Finding the strain along [11-20] under uniaxial stress that gives Mg2GeSnO6 (R3) a target minimum direct gap

The goal is a minimum direct gap of 4.786 eV, within 0.008 eV, for Mg2GeSnO6 (R3), and the setting we vary is the strain along [11-20] under uniaxial stress. All runs use HSE06@PBE in GPAW. The geometries were taken from an earlier relaxation with PBE. Runs are only possible at the following settings: -1, 0, +1 and +2 %.

Starting from 0 %, the result is 4.762 eV. The value is too low, and one run cannot show which direction helps, so we add a run at −1 %, giving 4.786 eV. The result is within the tolerance, which completes the search after two runs.